# Reaching a chosen minimum direct gap in Na3ScI6 (Fm-3m) by adjusting the pressure

For Na3ScI6 (Fm-3m), the pressure giving a minimum direct gap of 2.035 eV within 0.007 eV is sought through PBE calculations in VASP. Runs are available at 0, 1.5, 3, 4.5 and 6 GPa and at no intermediate values.

At 0 GPa, the initial calculation yields 2.175 eV. Here the first setting, taken from one end of the range, gave too high a result. Consequently, the search moves to 1.5 GPa, which gives 2.145 eV.

Next comes 6 GPa, the setting closest to the linear estimate of about 7.0 GPa. It gives 2.031 eV. Agreement with the target of 2.035 eV is within the tolerance, which concludes the search after three runs.